This section asks which strain along [0001] under uniaxial stress gives Nb2AlC (P6_3/mmc) a volume per atom of 14.476 Å³, within 0.010 Å³, and answers it with PBEsol calculations in the unnamed plane-wave code. Calculations can be done at 0, +1.2, +2.4 and +3.6 % and at no other setting.

At +1.2 %, the first run gives 14.398 Å³.

It is known that stretching a crystal usually gives it more volume. With the current value too low, the search continues at +2.4 %, which yields 14.478 Å³.

The result lies close enough to 14.476 Å³, so the search stops after two runs.

Interpolation between the runs places an exact value of 14.476 Å³ at about +2.37 %.